The task is to find which of 8 crystals of space group P-6m2 has an effective electron mass of 0.536 mₑ, give or take 0.020 mₑ. Each candidate is calculated in turn with PBEsol, using the unnamed code. Previous calculations have established the minimum direct gap of every candidate. These values are collected in the following table.

```
candidate  minimum direct gap (eV)
Al2GaInO6                    2.047
Sc2GaInO6                    2.598
LuGaIn2O6                    1.492
Mg4As2Se                     0.643
Mg4As2Te                     0.877
SiGeO4                       4.131
Mg4As2S                      0.636
KSrCO3F                      4.186
```

For crystals of space group P-6m2, earlier results suggest a useful rule: where the minimum direct gap is larger, the effective electron mass is mostly larger too. This helps decide which candidate to try.

The first candidate is Al2GaInO6, whose effective electron mass comes out at 0.265 mₑ. To bring the value up toward the target, we take SiGeO4, with a larger minimum direct gap of 4.131 eV. Its result is 0.525 mₑ. The value now falls within the accepted range around the target, so this is the crystal the search was after.